The task is to find the strain along [110] under uniaxial stress that gives CoSi (P2_13) a volume per atom of 10.47 Å³, to within 0.01 Å³. The volume per atom is calculated with PBEsol in Quantum ESPRESSO 7.5. Runs are possible at -4.5, -3, -1.5 and 0 % and at no other setting.

The search starts at -4.5 %, where the value is 10.34 Å³. The current value is too low. Since stretching a crystal usually gives it more volume, the setting should move accordingly. The next run uses -1.5 %. Its value is 10.47 Å³. This value is close enough to the target of 10.47 Å³. No further run is needed.